Selecting among crystals that contain aluminium by formation energy

The question here is which of 10 crystals that contain aluminium has a formation energy of −0.28 eV/atom, within 0.04 eV/atom, with the formation energy calculated for one candidate at a time at the PBEsol level in VASP. For each of the candidates, the volume per atom has already been calculated in earlier work, and these values are collected in the table below.

```
candidate    structure  volume per atom (Å³)
ScAl2GaO6          R32                 9.602
Al4CoNiRu2        R-3m                12.338
AlB2Sb2P          P3m1                18.015
AlGaIn2Sb4        Pmm2                31.665
Ti3Nb3Al2C4       P3m1                12.735
AlGaIn10N12      I-42m                14.655
AlGaSbP3          P3m1                23.183
Al3Ga5N8          P3m1                11.027
Al3GaSbAs3        Ima2                24.390
NbAl2Co         P4/mmm                14.089
```

The choice of candidates was guided by earlier results for crystals that contain aluminium, in which a larger volume per atom is mostly accompanied by a higher formation energy.

The search starts with AlGaIn10N12, for which the calculation gives −0.16 eV/atom. Too high a result leads next to NbAl2Co, whose volume per atom of 14.089 Å³ is smaller, and the calculation gives −0.31 eV/atom. This crystal is therefore the one that was sought, and the search ended there.